The aim is the share of Nb replaced by Zr at which Nb2W2Mo (Cm) has a lattice parameter a of 10.224 Å, within 0.004 Å. Runs with r2SCAN in VASP 6.6.1 are used to find it. The available settings are limited to 0, 10, 16.67 and 25 %.

The run at 10 % comes first and gives 10.179 Å. The value is below the target. To find the direction, a second run is made at 0 %, giving 10.163 Å. Because the last change moved away from the target, the next run goes to 16.67 % and yields 10.221 Å. This meets the target of 10.224 Å within the tolerance, and the search stops after three runs.